## Searching crystals that contain lead for a chosen formation energy

The task: find, among 12 crystals that contain lead, a crystal whose formation energy comes within 0.08 eV/atom of −1.48 eV/atom. Quantum ESPRESSO computes one candidate after the other with PBE.

The table below shows the volume per atom of every candidate, taken from earlier calculations.

\begin{tabular}{lrr}
\hline
candidate & structure & volume per atom (Å³) \\
\hline
CaAl2SiPb & P3m1 & 24.422 \\
HfNiPb & half-Heusler & 20.053 \\
Sn3PbTe4 & Pm-3m & 33.519 \\
Cd2AuPtPb2 & F222 & 23.410 \\
SnPb3Te2S2 & P4/mmm & 31.012 \\
HfAl2PbO6 & P4/mmm & 10.445 \\
NaPb & CsCl type & 28.912 \\
HgPb2B2O6 & R-3m & 13.904 \\
Cu2PbPN & P4/mmm & 16.323 \\
Na2Pb6BiSbO12 & R-3 & 16.253 \\
CoPb2TeO6 & Fm-3m & 13.261 \\
SiPb & rock salt & 25.137 \\
\hline
\end{tabular}

Among crystals that contain lead, a larger volume per atom mostly goes with a higher formation energy, according to earlier results. The search uses this to pick its next candidate.

SiPb goes first, with a formation energy of 0.54 eV/atom. Since the value lies above the target, we choose HfAl2PbO6 for its smaller volume per atom, 10.445 Å³. Its result is −2.46 eV/atom. The last two results, joined by a straight line, suggest a volume per atom of about 15.244 Å³. Among those left, Na2Pb6BiSbO12 (16.253 Å³) fits best. Its result is −1.15 eV/atom. A linear estimate places the target at a volume per atom of about 14.790 Å³. The candidate nearest to that is HgPb2B2O6, at 13.904 Å³, and it gives −1.49 eV/atom. With that, the search finds its crystal and ends.